The target was a change in volume per atom of −0.4 %, with a tolerance of 0.1 %, and the candidates were 13 point defects in crystals that contain arsenic. Each run used PBE in VASP and covered a single candidate.

From earlier calculations, the distance to the site's neighbours was available for all candidates, as shown here.

```
candidate   crystal structure                                                             defect  mean distance to neighbours (Å)
Mg2CdAsP                 P3m1                                         In-doped, cell of 30 atoms                           2.6918
GaIn5As6                   Pm                                                           8.33% Se                           2.7706
AlGa4As4P                 R3m                                         Sb-doped, cell of 30 atoms                           2.6155
Ga3AsPN                  P3m1                                         Si-doped, cell of 24 atoms                           2.3596
TaNb2AsP2                  Cm                                         Si-doped, cell of 36 atoms                           2.5953
In6AsP5                    Cm                                         Se-doped, cell of 24 atoms                           2.7652
AlGa3InAs5                R3m                                         Fe-doped, cell of 30 atoms                           2.4175
In5Sb2As3                  Cm                                                             10% Hg                           2.7015
RuSbAs                 Pmn2_1  Ge-doped, −1% biaxial strain in the (010) plane, cell of 24 atoms                           2.5594
Al4SbAs3                  R3m                                         Te-doped, cell of 32 atoms                           2.7397
In2BAs2P                I-4m2                                         Ge-doped, cell of 30 atoms                           2.6854
Al2AsP                     Pm                                                            8.33% S                           2.4814
CaAl2InAs                P3m1                                         Zn-doped, cell of 30 atoms                           2.7083
```

The choice was guided by earlier results for point defects in crystals that contain arsenic: among them, a larger distance to the site's neighbours mostly came with a larger change in volume per atom. The search started with Ge-doped RuSbAs. Its change in volume per atom was 0.1 %. Since the last result was too high, a candidate with a smaller distance to the site's neighbours was taken. For Fe-doped AlGa3InAs5 (2.4175 Å), −0.8 % was obtained. Treating the last two results as lying on a straight line suggested a distance to the site's neighbours of about 2.4806 Å, so Al2AsP with 8.33% S, with 2.4814 Å, was calculated next, yielding −0.3 %. This crystal met the target within the tolerance, and the search ended after three runs.